**K3TaO8 (I-42m): the biaxial strain in the (001) plane that gives the wanted in-plane stress**

Calculations with PET-OMAD-S in UPET are used to find the biaxial strain in the (001) plane at which K3TaO8 (I-42m) has an in-plane stress of -1.46 GPa, to within 0.10 GPa. Calculations are available for -1.5, -0.75, +0.75 and +1.5 % only.

At +1.5 %, the first run yields 1.45 GPa.

The result is too high, and more stretching needs more tensile stress. The next setting is therefore -0.75 %, for which -0.67 GPa is obtained.

Linear estimation from the last two results gives about -1.59 %. At -1.5 %, the nearest setting available, -1.49 GPa is obtained.

The target is thus met within the tolerance after three runs.